## Search among crystals that contain germanium for a target band gap

Among 12 crystals that contain germanium, we looked for a band gap of 4.78 eV to within 0.10 eV, calculating one candidate at a time with WC in GPAW. Before these calculations, all structures had already been relaxed with r2SCAN. We used the known mean atomic mass of the candidates, listed here.

| candidate | mean atomic mass (u) |
|---|---|
| Si2GeO6 (C222) | 24.98 |
| SiGeSn2O8 (R3m) | 38.84 |
| HfTa5Ge3C3 (P3m1) | 111.43 |
| Ir4SiGe3 (Pm) | 126.86 |
| Si13Ge (Cm) | 31.27 |
| GeO2 (P6_222) | 34.88 |
| Sr6GeO8 (Fm-3m) | 48.42 |
| Ta4V6SiGe (P-3m1) | 94.18 |
| GeSnS4 (I-4) | 53.26 |
| SnGeSiC (P3m1) | 57.86 |
| Ge2BiSbS5 (Cm) | 70.70 |
| GeBi2Te2Se2 (I-4m2) | 129.10 |

We used a trend from earlier results for crystals that contain germanium: those with a higher mean atomic mass mostly have a smaller band gap. We started with SiGeSn2O8, which gave 2.30 eV. Since the result was too low, we chose Si2GeO6, with a lower mean atomic mass (24.98 u). Its result was 4.76 eV. This crystal met 4.78 eV, which ended the search after two runs.